Among 10 crystals that contain antimony, one with a maximum zone-centre phonon frequency without LO shift of 144.59 cm⁻¹, within 10.00 cm⁻¹, is sought. Calculations use PBE in VASP 6.6.1, one candidate per run. The candidates, with their known mean atomic mass:

```
candidate     structure  mean atomic mass (u)
Al2InSb2As         P3m1                  81.2
K3Au3Sb2           R-3m                 119.0
K2Ge2SbP           P3m1                  62.7
Li2TaSbO6           R-3                  41.3
Al2Ga3Sb3As2        R3m                  77.8
AgSbTeSe           P3m1                 109.1
Al2SbP              R3m                  51.7
In3SbAsN           P3m1                  92.5
Na4VSbAs4          I222                  56.4
AlGa4Sb5           Imm2                  91.5
```

The choice is guided by earlier results for crystals that contain antimony: where the mean atomic mass is higher, the maximum zone-centre phonon frequency without LO shift is mostly lower. The first candidate is Al2Ga3Sb3As2, with a maximum zone-centre phonon frequency without LO shift of 339.57 cm⁻¹. AgSbTeSe follows, chosen for its higher mean atomic mass of 109.1 u. Result: 146.59 cm⁻¹. With this result inside the tolerance, this crystal is the answer. The search ends.